# Dependence of the mean nearest-neighbour distance of In2NiCu2Ag3 (R3m) on pressure

We sought the pressure at which the mean nearest-neighbour distance of In2NiCu2Ag3 (R3m) reaches 2.5568 Å within 0.0050 Å, using PBEsol calculations in VASP. Calculations are available only at the following settings: 0, 5, 10, 15 and 20 GPa.

The search started at 20 GPa with a result of 2.5168 Å. It is known that pressure usually brings the atoms closer together. As the value so far was too low, the search moved to 10 GPa, where the result was 2.5582 Å.

The tolerance is thus satisfied, and the search terminates after two runs. Interpolated between the runs, exactly 2.5568 Å would be attained at roughly 10.34 GPa.